Target for this search: a transverse speed of sound of 2.49 km/s, within 0.03 km/s, among 12 crystals that contain cobalt. The candidates are calculated one by one with MACE-MPA-0 in MACE 0.3.16.

The table below lists the volume per atom of the candidates, taken from previous calculations.

| candidate | volume per atom (Å³) |
|---|---|
| ZnCo2Se4 (spinel) | 19.091 |
| GdCo4Ni (Cmmm) | 13.915 |
| ZnFe2Co4Si (P4/mmm) | 11.411 |
| CoPt3Si4 (I4mm) | 13.749 |
| Al3CoNiRu (P4mm) | 12.463 |
| MnCo2Sb (Heusler) | 13.456 |
| Co3NiPtRu5 (P4mm) | 12.917 |
| FeCo6 (R-3m) | 11.105 |
| TaCoSi2Ge2 (R3m) | 15.524 |
| Co2Ni2Rh (Immm) | 11.793 |
| Fe2Co3Ni2Pd (Pmm2) | 11.930 |
| HfCoSi (half-Heusler) | 15.912 |

Among crystals that contain cobalt, a larger volume per atom has in earlier results mostly gone with a lower transverse speed of sound, and the selection is made accordingly.

The search began with HfCoSi. Its transverse speed of sound came out as 2.80 km/s. Too high. Following the rule of thumb, ZnCo2Se4 was chosen next for its larger volume per atom of 19.091 Å³, and it gave 2.48 km/s. The result matches the target of 2.49 km/s, so this is the crystal that was looked for. The search took two runs.